Among 13 crystals of space group Cmmm, I searched for one with a maximum zone-centre phonon frequency without LO shift within 20.00 cm⁻¹ of 459.08 cm⁻¹, calculating the candidates one at a time with HSE06 in the unnamed plane-wave code.

The table below lists the mean nearest-neighbour distance of each candidate, taken from earlier calculations.

| candidate | mean nearest-neighbour distance (Å) |
|---|---|
| Al7Ag | 2.82 |
| Al7Ir | 2.72 |
| Ba3Co | 3.00 |
| AlWS4 | 2.34 |
| Al7Ru | 2.72 |
| Al3Pt5 | 2.59 |
| LuWO4 | 1.98 |
| La4TeSO4 | 2.59 |
| Ta2S5 | 2.37 |
| HfW2N | 2.14 |
| LaWO4 | 2.02 |
| Bi4TeSO4 | 2.51 |
| AlWO4 | 1.90 |

For crystals of space group Cmmm, earlier results indicate that a larger mean nearest-neighbour distance mostly goes with a smaller value of maximum zone-centre phonon frequency without LO shift, and I chose the candidates with this in mind. A first run for Al7Ru gives 371.67 cm⁻¹. The result lies below the target, so the next candidate was Al3Pt5, with a smaller mean nearest-neighbour distance of 2.59 Å. Its result is 372.92 cm⁻¹. Too low, so I looked for a smaller mean nearest-neighbour distance and took Bi4TeSO4 (2.51 Å). The result is 477.97 cm⁻¹. This crystal is the one I was looking for.